### Locating the wanted formation energy among crystals that contain cobalt

The search covers 12 crystals that contain cobalt and looks for a formation energy of −0.57 eV/atom within 0.03 eV/atom. Each candidate is calculated in turn with PBEsol in Quantum ESPRESSO. From earlier calculations, the candidates have the following values of mean nearest-neighbour distance:

| candidate | mean nearest-neighbour distance (Å) |
|---|---|
| Fe6CoNi5 (P4/mmm) | 2.4753 |
| Zr2CoCu (Pm) | 2.6226 |
| Fe3Co2Pt (P4/mmm) | 2.4560 |
| Nb2AlCoS2 (Pm) | 2.3114 |
| Co2RuSi6 (P-3m1) | 2.2876 |
| HfCoW (Fmmm) | 2.5427 |
| Ti4Co7Ge6 (Im-3m) | 2.4345 |
| Co3RuSi4 (R3) | 2.3055 |
| GaCo (CsCl type) | 2.4571 |
| BaCoO3 (P6_3/mmc) | 2.0543 |
| Co2PF (R-3m) | 2.2128 |
| CoCuRu (P3m1) | 2.4982 |

In earlier results on crystals that contain cobalt, mean nearest-neighbour distances and formation energies mostly rise together, a larger mean nearest-neighbour distance going with a higher formation energy. The search relies on this.

1. The search starts with Fe3Co2Pt, whose formation energy comes out as −0.07 eV/atom.
2. The result lies above the target, so the search moves to a smaller mean nearest-neighbour distance. Co3RuSi4, at 2.3055 Å, gives −0.66 eV/atom.
3. A straight line through the last two results puts the target at a mean nearest-neighbour distance of about 2.3285 Å. Of the remaining candidates, Nb2AlCoS2 comes nearest (2.3114 Å) and gives −0.74 eV/atom.
4. Nb2AlCoS2 runs against the heuristic: its result lies further from the target. Other factors than mean nearest-neighbour distance matter, so the search continues. Next, with a larger mean nearest-neighbour distance: Ti4Co7Ge6 (2.4345 Å), giving −0.57 eV/atom.

The search stops here, since this crystal matches −0.57 eV/atom.